## Looking through crystals that contain lithium for the right formation energy

Here the task was to find, among 11 crystals that contain lithium, a crystal with a formation energy of −1.22 eV/atom (tolerance 0.10 eV/atom). We worked through them one by one with vdW-DF calculations in SIESTA.

From earlier calculations we already had the volume per atom of each candidate, listed below.

| candidate | volume per atom (Å³) |
|---|---|
| LiAg (CsCl type) | 16.665 |
| LiIn2Ir (Heusler) | 18.394 |
| Li2TaNbO6 (R-3) | 11.156 |
| Li2NbMn3O8 (C2/m) | 11.469 |
| Li4GeS2O2 (Cmcm) | 15.139 |
| LiV2O4 (P2/m) | 10.753 |
| Li2Mg (cubic Laves) | 20.102 |
| Li2TaMn3O8 (C2/m) | 11.488 |
| Li2VMn3O8 (C2/m) | 10.576 |
| LiMgH2 (P4/mmm) | 12.407 |
| Li2Mn3SbO8 (C2/m) | 11.703 |

For crystals that contain lithium, earlier results suggested that when the volume per atom was larger, the formation energy was mostly higher too. That steered the choice. We started with Li2Mn3SbO8, which gave −1.95 eV/atom. It was too low, so we went for a crystal with a larger volume per atom. That was Li4GeS2O2, at 15.139 Å³, and it came out at −1.57 eV/atom. A straight line through the last two results put the target at a volume per atom of about 18.304 Å³. Of the crystals left, LiIn2Ir came nearest, with 18.394 Å³, and it gave −0.24 eV/atom. From the last two results, a straight line gave about 15.996 Å³ as the volume per atom to aim for. Among the remaining crystals LiAg was closest, at 16.665 Å³, and it gave −0.27 eV/atom. So this is where the search ended. From the results so far and the rule we followed, the crystal we wanted should have had a volume per atom between 15.139 Å³ and 16.665 Å³, but none of the untried candidates fell in that range. The closest we got was Li4GeS2O2, at −1.57 eV/atom, and that was after four runs.